The goal was to find, among 11 crystals of two elements, a crystal with an effective hole mass of 0.320 mₑ, give or take 0.070 mₑ. Candidates were calculated one by one with LDA in SIESTA 5.4.2. Earlier calculations had already given the band gap of each candidate, as listed below.

| candidate | band gap (eV) |
|---|---|
| GaSe (R3m) | 0.7 |
| HfS3 (P2_1/m) | 0.8 |
| CO2 (I-4m2) | 7.5 |
| Cu2O (Pn-3m) | 0.6 |
| Ca3P2 (P-3m1) | 0.6 |
| In2O3 (R-3c) | 1.1 |
| Si6Ge (R3m) | 0.4 |
| SiC (wurtzite) | 2.1 |
| BN (wurtzite) | 5.1 |
| ZnTe (R3m) | 1.3 |
| Si5Sn3 (P-43m) | 0.5 |

Earlier results for crystals of two elements showed that those with a larger band gap mostly had a larger effective hole mass, and this guided the choice. The search began with Si5Sn3, which gave 0.166 mₑ. Since the value was below the target, HfS3 was tried next, with a larger band gap of 0.8 eV. The result was 0.600 mₑ. Since the value was above the target, Cu2O was tried next, with a smaller band gap of 0.6 eV. The result was 0.336 mₑ. This crystal met the target, and the search ended there.